To find the biaxial strain in the (0001) plane at which SiC (wurtzite) has a volume per atom of 10.21 Å³ (within 0.02 Å³), I ran a series of MACE-MPA-0+D3(BJ) calculations in MACE 0.3.16. The available settings are limited to -1, -0.5, 0, +0.5 and +1 %, so the answer has to be taken from among these.

At 0 %, the calculation gives 10.40 Å³.
At this point the result is too high. It is known that stretching a crystal usually gives it more volume, so the search moves to -0.5 %. This gives 10.31 Å³.
Drawing a straight line through the two most recent points puts the target near -1.06 %, so the next run is at -1 %, the closest setting available, and it yields 10.21 Å³.
This agrees with 10.21 Å³ within the tolerance, so no further runs are needed.